For Si16Ge2SnPb (Pm), the biaxial strain in the (001) plane giving a volume per atom of 23.6 Å³ within 0.1 Å³ is located by calculations with PET-OMat-S in UPET. Calculations are available only at the following settings: 0, +1.5, +3 and +4.5 %.

The search starts at +4.5 %, with a result of 23.8 Å³. It is known that stretching a crystal usually gives it more volume. As the value was too high, the search moved to +1.5 %, and the result was 22.8 Å³. The target lies between the results at +1.5 % and +4.5 %, so the next run is at +3 %, between the two. It gives 23.3 Å³. The search ends without a match. The settings +3 % and +4.5 % are adjacent, and their results bracket the target of 23.6 Å³, yet both fall outside the tolerance. The closest result, 23.8 Å³, belongs to +4.5 %. A straight line between the two results meets the target at approximately +3.9 %.